Dependence of the volume per atom of BaO2 (I4/mmm) on strain along [001] under uniaxial stress

The question addressed here is at which strain along [001] under uniaxial stress the volume per atom of BaO2 (I4/mmm) comes to 16.076 Å³ within 0.020 Å³. Calculations with PBEsol in GPAW provide the answer. Calculations are available only at the settings -3, -2, -1 and 0 %.

The search begins at 0 %, where the result is 16.294 Å³. The value obtained so far is too high. Since stretching a crystal usually gives it more volume, the next run uses -1 %, which gives 16.188 Å³.

The last two runs, joined by a straight line, point to roughly -2.1 %. At -2 %, the closest setting that can be used, the result is 16.085 Å³. The target of 16.076 Å³ is thereby met within the tolerance, and the search ends after three runs.

The runs described above are listed below in the order in which they were performed.

| strain (%) | volume per atom (Å³) |
|---|---|
| 0 | 16.294 |
| -1 | 16.188 |
| -2 | 16.085 |